Searching films with (11-20) faces that contain copper for a target work function

Using PBEsol in the unnamed code, we calculate the work function of candidates from a set of 15 films with (11-20) faces that contain copper, one at a time, until one lies within 0.020 eV of 4.501 eV.

Earlier calculations give the mean nearest-neighbour distance for each of the candidates, as listed below.

| candidate | crystal structure | film | mean nearest-neighbour distance (Å) |
|---|---|---|---|
| ScInCu(11-20) | P6_3/mmc | 6.7 Å | 2.696 |
| Cu4Ag3Pt(11-20) | R3m | 4.1 Å | 2.536 |
| FeNiCu(11-20) | P3m1 | 6.2 Å | 2.395 |
| ZnCu(11-20) | R-3m | 6.6 Å | 2.500 |
| CoNiCu(11-20) | P3m1 | 3.7 Å | 2.332 |
| Co6Cu(11-20) | R-3m | 3.7 Å | 2.301 |
| AlCu(11-20) | R-3m | 4.1 Å | 2.538 |
| CoCu(11-20) | WC type | 7.4 Å | 2.358 |
| CuSiAsS(11-20) | R3m | 5.6 Å | 2.214 |
| Al3Ga3Cu3Ir(11-20) | – | 8 Å, Ga at the surface | 2.452 |
| Al3Cu3Ag(11-20) | R3m | 6.9 Å | 2.542 |
| CuAu2Sn3(11-20) | R-3c | 3.7 Å | 2.622 |
| CoCu2Ru(11-20) | P3m1 | 3.9 Å | 2.388 |
| Sr5Al3Cu2Ge5(11-20) | – | 11 Å, Cu at the surface | 2.650 |
| Al6CoNiCu2(11-20) | P3m1 | 4.0 Å | 2.409 |

We can use a trend from earlier results here. For films with (11-20) faces that contain copper, those with a larger mean nearest-neighbour distance mostly have a smaller work function. The first candidate is CoCu2Ru(11-20), and its work function comes out as 4.465 eV. The value is below the target, so we go to a smaller mean nearest-neighbour distance. CoNiCu(11-20), with 2.332 Å, gives 4.511 eV. Its value is close enough to 4.501 eV, which makes it the crystal we wanted. The search took two runs.